Search for a target volume per atom among crystals that contain arsenic

For 8 crystals that contain arsenic, the question is which one reaches a volume per atom of 24.6 Å³ within 0.2 Å³. One candidate after another is calculated with PBE, using VASP 6.6.1.

Each candidate's mean atomic mass, known beforehand, is given in the following table.

| candidate | structure | mean atomic mass (u) |
|---|---|---|
| AlIn2As3 | P3m1 | 80 |
| Li2GeAs2 | I4/mmm | 47 |
| Al4As3 | Cm | 48 |
| BAs5 | P-62m | 64 |
| AlAs4 | I4/mmm | 65 |
| Ga4AsP3 | Cm | 56 |
| ZrAs3 | Cu3Au type | 79 |
| AsO | P4/mmm | 45 |

Guided by earlier results for crystals that contain arsenic, in which a higher mean atomic mass mostly came with a larger volume per atom, the search picks its candidates accordingly.

First in line is Ga4AsP3. Its calculated volume per atom is 21.6 Å³. Since the result falls short of the target, the next candidate is AlAs4, with a higher mean atomic mass of 65 u. Its result is 24.5 Å³. Since its value falls within the tolerance, this crystal is the one sought.